Problem: which of 12 crystals with the half-Heusler structure has a lattice parameter a of 5.8272 Å, within 0.0400 Å? We calculate the lattice parameter a one candidate at a time, with PBEsol in GPAW 26.7.0.

The following table lists the mean atomic mass of each candidate, which is known beforehand.

```
candidate,mean atomic mass (u)
MgHgSb,115.6
InTlPt,171.4
ZnAuAs,112.4
LuZnSn,119.7
HfNiPb,148.1
MnNiSb,78.5
LuHgSn,164.8
LuCdSn,135.4
AlCoPt,93.7
GaCuC,48.4
ScAuSi,90.0
PdPtSi,109.9
```

We can use a trend found in earlier results for crystals with the half-Heusler structure. In these crystals, the lattice parameter a is mostly larger where the mean atomic mass is higher. That guides our choice.

Step 1: calculate ZnAuAs. The result is 6.1194 Å. We are above the target. We therefore move to a lower mean atomic mass. The candidate ScAuSi has 90.0 u and gives 6.1241 Å. For ScAuSi, the value went the wrong way. So the mean atomic mass does not fully determine the outcome. The search goes on. We are above the target. We therefore move to a lower mean atomic mass. The candidate MnNiSb has 78.5 u and gives 5.8158 Å. This is within the tolerance. So this crystal is the one we were looking for.